I searched 10 crystals of space group P1 that contain sulfur for a volume per atom of 22.34 Å³, allowing 0.40 Å³. The calculations were made with PET-MAD-S 1.6 in UPET 0.3.1, one candidate after another. Below is the mean atomic mass of every candidate, which did not need to be calculated:

| candidate | mean atomic mass (u) |
|---|---|
| K4Se3S3 | 49 |
| AlGaCu2SeS3 | 50 |
| In2Se2S | 84 |
| AlTlCu2SeS3 | 67 |
| Sn4Se5S3 | 80 |
| SiSn3Se7S | 81 |
| AlInCu2SeS3 | 56 |
| MgAg2HgAs2S6 | 65 |
| ZrZnCu2Se3S | 69 |
| ZnCu2GeS4 | 49 |

To choose the next candidate, I relied on earlier results for crystals of space group P1 that contain sulfur: those with a higher mean atomic mass mostly show a larger volume per atom.

The search began with AlTlCu2SeS3, which gave 21.04 Å³. That is too low, so I took a crystal with a higher mean atomic mass next: Sn4Se5S3, with a mean atomic mass of 80 u. It gave 30.32 Å³. From a linear estimate through the last two results, a mean atomic mass of about 69 u would be needed. The nearest candidate left was ZrZnCu2Se3S, at 69 u, giving 22.16 Å³. The search can stop here, as this crystal matches the target value, 22.34 Å³.